Tuning the mean nearest-neighbour distance of BaSrTi2O6 (Fm-3m) by pressure

Which pressure gives BaSrTi2O6 (Fm-3m) a mean nearest-neighbour distance of 2.141 Å? The tolerance is 0.002 Å. Runs with PBE in VASP 6.6.1 settle this. Each run must use one of the settings 0, 2.5, 5 and 7.5 GPa.

Run one is at 2.5 GPa. It gives 2.149 Å. It is known that pressure usually brings the atoms closer together. The value reached so far is too high. The next run therefore uses 7.5 GPa. Its result is 2.130 Å.

A linear estimate from the last two runs puts the target near 4.6 GPa. The run is made at 5 GPa, the closest setting. The result is 2.140 Å. This lies within the tolerance, and the search ends.